### Tuning the Young's modulus of NaI (rock salt) through the share of Na replaced by Cs

Using PBEsol in Quantum ESPRESSO 7.5, we search for the share of Na replaced by Cs at which the Young's modulus of NaI (rock salt) equals 23.6 GPa to within 0.6 GPa. Here the choice is limited: a run can be performed at 0, 25, 75 and 100 %, and at no other setting.

Starting at 100 %, we obtain 11.6 GPa.
A value that is too low at an end of the range tells us which way to go, since settings exist on one side only. The next step is 75 %, and this run gives 12.5 GPa.
We are moving in the right direction but have not gone far enough. Continuing to 25 %, we obtain 16.3 GPa.
That step moved the right way yet fell short, so the next run is at 0 %, further along, and it yields 23.2 GPa.
That falls within the tolerance, so no further runs are needed, and the search is complete after four runs.